I wanted to find the pressure at which Co4Si3Ge (R3) had a lattice parameter c of 7.83 Å, to within 0.01 Å, and ran GFN1-xTB calculations in tblite to find it. I was limited to runs at 0, 1.5, 3 and 4.5 GPa, so no intermediate settings were tried.

Starting at 0 GPa, I got 7.88 Å.

Since pressure usually shortens the lattice parameters and the current value was too high, the next run went to 3 GPa. That run gave 7.83 Å. That matched the target of 7.83 Å within the tolerance, so I stopped.